This section shows how the pressure needed for a minimum direct gap of 2.954 eV in HgSO4 (F-43m) can be found by calculation. We accept a deviation of 0.040 eV and use PBE in GPAW. In the present case, a calculation can be run at 2, 4, 6 and 8 GPa only.

We begin at 2 GPa and obtain 2.167 eV. With the first run at an end of the range and its result too low, the remaining candidates lie on one side. 6 GPa is run next and gives 2.725 eV. The last two runs define a straight line, which crosses the target at approximately 7.6 GPa. At the nearest available setting, 8 GPa, we obtain 2.955 eV. At 8 GPa we obtain 2.955 eV, which is within the tolerance. The search is complete after three runs.

To close this part, the runs are shown once more in a single table, in the order in which they were done.

```
pressure (GPa)	minimum direct gap (eV)
2	2.167
6	2.725
8	2.955
```